## Biaxial strain in the (010) plane as a control on the volume per atom of BaSrZr2O6 (Imm2)

The aim is to find the biaxial strain in the (010) plane at which BaSrZr2O6 (Imm2) attains a volume per atom of 14.0 Å³, to within 0.1 Å³. Calculations with rigid-ion Morse in LAMMPS provide the answer. We restrict the runs to -3, -2, -1 and 0 %, and no intermediate settings are computed.

The search starts at 0 %, where the result is 14.5 Å³. The search now has a value that is too high. Because stretching a crystal usually gives it more volume, it turns to -2 %, and this run produces 14.1 Å³. This meets the target of 14.0 Å³ within the tolerance, so no further runs are needed.